## Selection from crystals that contain sulfur on the basis of density

The task is to find which of 12 crystals that contain sulfur has a density of 5.602 g/cm³, to within 0.100 g/cm³. The density is calculated for one candidate at a time with AM05 in SIESTA.

The following table gives the known mean atomic mass for every candidate.

```json
[
  {"candidate": "Pb4Te2SeS (C2/m)", "mean atomic mass (u)": 149.38},
  {"candidate": "Cu4SO (P-43m)", "mean atomic mass (u)": 50.37},
  {"candidate": "CuBiS2 (R3m)", "mean atomic mass (u)": 84.16},
  {"candidate": "MnS2 (Pa-3)", "mean atomic mass (u)": 39.69},
  {"candidate": "HgPbS2 (P-4m2)", "mean atomic mass (u)": 117.98},
  {"candidate": "TaPbS2 (P6_3/mmc)", "mean atomic mass (u)": 113.07},
  {"candidate": "ZnCd2S3 (I-4m2)", "mean atomic mass (u)": 64.40},
  {"candidate": "Zn5Hg3S8 (P3m1)", "mean atomic mass (u)": 74.07},
  {"candidate": "CdCu2SnTe2S2 (Fmm2)", "mean atomic mass (u)": 84.69},
  {"candidate": "LiHS (Pcca)", "mean atomic mass (u)": 13.34},
  {"candidate": "CdHgS2 (R3m)", "mean atomic mass (u)": 94.28},
  {"candidate": "MgCd4HgSeS5 (Cm)", "mean atomic mass (u)": 76.15}
]
```

Earlier results for crystals that contain sulfur show that those with a higher mean atomic mass mostly have a higher density. This guides the choice of candidates.

First candidate: HgPbS2, giving a density of 6.507 g/cm³. Since the value is too high, the search moves to a lower mean atomic mass and takes CdHgS2 (94.28 u), which yields 6.266 g/cm³. From the last two results, a linear estimate puts the target at a mean atomic mass of roughly 28.98 u. Among those left, MnS2 is nearest with 39.69 u. It yielded 4.899 g/cm³. The straight line through the two latest results meets the target at a mean atomic mass of about 67.76 u. Among the remaining crystals ZnCd2S3, with 64.40 u, is closest, and its result is 4.577 g/cm³. ZnCd2S3 departs from the rule of thumb, its result lying further from the target, so the mean atomic mass alone is an imperfect guide. Next comes CdCu2SnTe2S2, chosen for its higher mean atomic mass of 84.69 u because the last result was too low, and it yields 5.593 g/cm³. This crystal fits the target, and the search stops here.